Among 11 crystals that contain silicon, we look for one with an effective hole mass of 0.4 mₑ, to within 0.1 mₑ. Candidates are calculated one after another with SCAN in VASP 6.6.1. The crystal structures had been relaxed with PBE before these calculations.

The minimum direct gap of every candidate is already known from earlier calculations. The table lists these values.

| candidate | structure | minimum direct gap (eV) |
|---|---|---|
| Si2Ge3Sn | I-4m2 | 0.4 |
| ZrSi2GeO8 | P2/m | 1.9 |
| SiCO4 | I-4 | 7.8 |
| Zr2HfSi3C6 | P31m | 1.2 |
| Si4SnC5 | R3m | 2.4 |
| HfSiN2O | Cm | 3.5 |
| Si7SnC8 | Pm | 1.9 |
| Si2N2O | Cmc2_1 | 5.4 |
| SiGeO4 | I4_1md | 3.3 |
| TiSiO4 | Cmmm | 1.5 |
| Si4GeC5 | R3m | 3.1 |

For crystals that contain silicon, earlier results link minimum direct gap and effective hole mass: where the minimum direct gap is larger, the effective hole mass is mostly larger. This trend guides the choice.

1. The first candidate is HfSiN2O, with an effective hole mass of 1.4 mₑ.
2. This is too high, so the next candidate has a smaller minimum direct gap: TiSiO4, at 1.5 eV. It gives 1.8 mₑ.
3. The result for TiSiO4 moved away from the target, against the rule of thumb. So the minimum direct gap is not all that counts, and the search goes on. Since the result is too high, the next candidate has a smaller minimum direct gap. It is Si2Ge3Sn, whose minimum direct gap is 0.4 eV. The calculation gives 0.1 mₑ.
4. A straight line through the last two points reaches the target at a minimum direct gap near 0.6 eV. Closest among the rest is Zr2HfSi3C6, with 1.2 eV, giving 0.4 mₑ.

This is the crystal sought. It was found after four runs.